### Search among films that contain tin for a target electron affinity

Starting from 11 films that contain tin, candidates were calculated one by one with LDA in PySCF 2.15.1 to find one with an electron affinity of 3.7 eV, within 0.1 eV. All crystal structures came from an earlier relaxation with PBEsol.

For each candidate, the band gap from earlier calculations is given here.

```json
[
  {"candidate": "Sn2PbS3(11-20)", "crystal structure": "P-3m1", "film": "4.1 Å", "band gap (eV)": 1.26},
  {"candidate": "GeSnO4(010)", "crystal structure": "Cmmm", "film": "6.6 Å", "band gap (eV)": 1.17},
  {"candidate": "SnPbSeS(11-20)", "crystal structure": "R3m", "film": "4.2 Å", "band gap (eV)": 1.22},
  {"candidate": "Cd2SnPb2S5(11-20)", "crystal structure": "R3m", "film": "4.0 Å", "band gap (eV)": 1.81},
  {"candidate": "Ge2SnPb(100)", "crystal structure": "Pmn2_1", "film": "4.4 Å", "band gap (eV)": 0.34},
  {"candidate": "GeSn4Te2S3(010)", "crystal structure": "R3m", "film": "6.2 Å", "band gap (eV)": 0.48},
  {"candidate": "Ge2SnTe2Se(010)", "crystal structure": "Cm", "film": "4.2 Å", "band gap (eV)": 0.66},
  {"candidate": "Ge2SnS3(11-20)", "crystal structure": "P3m1", "film": "5.8 Å", "band gap (eV)": 0.53},
  {"candidate": "SnPb4Te4Se(11-20)", "crystal structure": "R3m", "film": "9.1 Å", "band gap (eV)": 0.70},
  {"candidate": "SnSe(110)", "crystal structure": "rock salt", "film": "4.2 Å", "band gap (eV)": 1.07},
  {"candidate": "SnPbTeSe(11-20)", "crystal structure": "R3m", "film": "8.8 Å", "band gap (eV)": 0.71}
]
```

Among films that contain tin, a larger band gap mostly went with a smaller electron affinity in earlier results, and the search made use of this.

The search started from Cd2SnPb2S5(11-20), which gave 3.5 eV. To raise the value, a smaller band gap was needed. SnPbSeS(11-20), with a band gap of 1.22 eV, came next and gave 3.7 eV. This was the crystal that had been looked for, and the search ended after two runs.